For SrAlSiH (P3m1), the Debye temperature should come to 414 K, within 4 K, and the task is to find the share of Sr replaced by Ba that does this. Calculations are made with PBEsol in VASP. The calculations can be set up at 0, 33.3, 66.7 and 100 %, and at no other settings.

At 66.7 % the result is 406 K. The value is too low, but one point does not show the direction. I try 33.3 % next, which gives 427 K. The target of 414 K sits between the results for 33.3 % and 66.7 %, two neighbouring settings, and neither result is close enough. So the search stops here without a match. The closest run is 66.7 %, which gives 406 K. A straight line between the two results would cross the target at about 54 %.